Finding the biaxial strain in its plane that gives WMo2S6 (single layer) the wanted mean nearest-neighbour distance

Let's find which biaxial strain in its plane brings the mean nearest-neighbour distance of WMo2S6 (single layer) to 2.4219 Å, within 0.0010 Å. The calculations use PBE in Quantum ESPRESSO. The set of possible runs is limited to 0, +1.2, +2.4 and +3.6 %.

The first run, at 0 %, gives 2.4141 Å.
The value so far is too low. We know that stretching a crystal usually moves its atoms apart, so the next setting should lie on the side that corrects this. That points to +2.4 %, which gives 2.4304 Å.
A straight line through the last two results hits the target at roughly +1.1 %. The nearest setting to that is +1.2 %, which gives 2.4220 Å.
So the result falls within the tolerance, and the search is finished after three runs.